Among 12 crystals that contain nitrogen, which one has a transverse speed of sound of 2.82 km/s, within 0.10 km/s? PET-MAD-S 1.6+D3(BJ) calculations in UPET are run for one candidate at a time.

Candidates and their known mean atomic mass:

```
candidate,mean atomic mass (u)
Sc4GaN5 (C2/m),32.0
AlGa2N3 (P3m1),34.7
BaSrCa2N2Cl2 (R3m),50.5
ZnGeN2 (R3m),41.5
HfSi4GeN8 (F-43m),34.0
Sc5AlIn2N8 (P2),37.1
BaCaNCl (R3m),56.7
Y2Sc3Al2N7 (R3m),33.2
Ca2NF (P-3m1),28.3
GaInAsN (P3m1),68.4
YScInN3 (Imm2),48.5
Al10GaBN12 (P1),21.6
```

For crystals that contain nitrogen, earlier results indicate that the transverse speed of sound is mostly lower where the mean atomic mass is higher. The search uses this to decide which candidate to try.

Sc5AlIn2N8 is calculated first. It gives 5.09 km/s. The result is above the target. GaInAsN has a higher mean atomic mass (68.4 u) and is tried next. It gives 2.57 km/s. That is too low. So the next candidate has a lower mean atomic mass: BaCaNCl, with 56.7 u. It gives 2.68 km/s. A linear estimate from the last two results gives a mean atomic mass of about 41.8 u. The nearest candidate left is ZnGeN2 (41.5 u). Result: 3.85 km/s. By a straight line through the two latest results, the target lies near a mean atomic mass of 54.9 u. BaSrCa2N2Cl2 is closest among the rest, at 50.5 u, and gives 3.06 km/s. Status: no match. Expected mean atomic mass range: 50.5 u to 56.7 u, from the results so far and the search rule. Untried candidates in this range: none. Closest result: BaCaNCl, with 2.68 km/s.